We look for a crystal with a shear modulus of 15 GPa within 2 GPa among 10 crystals that contain magnesium. Each candidate gets its own MACE-MPA-0 calculation in MACE.

We start from the formation energy of the candidates, which earlier calculations provide and the following table shows.

| candidate | formation energy (eV/atom) |
|---|---|
| MgCdO2 (Pmmn) | -1.93 |
| MgZn2TeS2 (Imm2) | -0.81 |
| MgCdSi4Sn2O12 (C2) | -2.44 |
| CaMgRh4O8 (F-43m) | -1.44 |
| MgTiB2O6 (R-3) | -2.84 |
| Mg5ZnSe6 (C2/m) | -1.10 |
| CaMg4Mn (P-6m2) | 0.20 |
| Mg3Te2Se (Imm2) | -1.01 |
| MgZn4CdO6 (P3) | -1.69 |
| Mg2CdHg3O6 (C2/m) | -1.36 |

Earlier results for crystals that contain magnesium show that those with a higher formation energy mostly have a lower shear modulus. We use this to guide the choice.

The first candidate is Mg2CdHg3O6, and its shear modulus comes out as 25 GPa. That is too high, so we take a crystal with a higher formation energy: Mg3Te2Se, with -1.01 eV/atom. It gives 14 GPa. This meets the target 15 GPa, so this crystal is the one we look for. The search ends after two runs.